I looked for the share of Sr replaced by Ca that brings the band gap of SrTe (rock salt) to 1.35 eV, within 0.01 eV, using PBEsol in VASP 6.6.1 and trying one setting after another. I should add that I can only run the calculations at 0, 25, 50, 75 and 100 % and at nothing in between.

To begin with I tried 50 %, which gave 1.45 eV.
This was above the target, but with only one run I could not tell which direction to take, so I tried 100 % next and got 1.35 eV.
This run, at 100 %, gave 1.35 eV, which is close enough to 1.35 eV, and so two runs were enough.